Mn2ZnS3 (Immm): maximum atomic spin moment controlled by strain along [001] under uniaxial stress

This entry determines the strain along [001] under uniaxial stress at which the maximum atomic spin moment of Mn2ZnS3 (Immm) reaches 3.96 μB, within 0.01 μB, using PBEsol calculations in VASP 6.6.1. Of all possible settings, only 0, +1.5, +3 and +4.5 % are covered by calculations.

At +3 %, the starting point, the result is 3.93 μB. Too low, and with only one point the trend is unknown. A run at 0 % gives 3.87 μB. Drawing a straight line through the two latest results puts the target near +4.5 %. At +4.5 %, the nearest setting, the result is 3.96 μB. With that, the result lies within the tolerance, and the search stops after three runs.